To find the pressure at which the net spin moment per atom of MnNi6Pt (P4/mmm) is 0.796 μB, within 0.007 μB, I ran a series of calculations with PBE in SIESTA. Runs are possible only at 0, 5, 10 and 20 GPa, so that is the set of settings to choose from.

At 10 GPa, the first calculation came out at 0.855 μB.

Since the result was too high and one point alone gives no direction, I added a run at 20 GPa, which came out at 0.792 μB.

Since this lies within the tolerance, the search was complete after two runs.

An interpolation between the runs puts exactly 0.796 μB at around 19.37 GPa.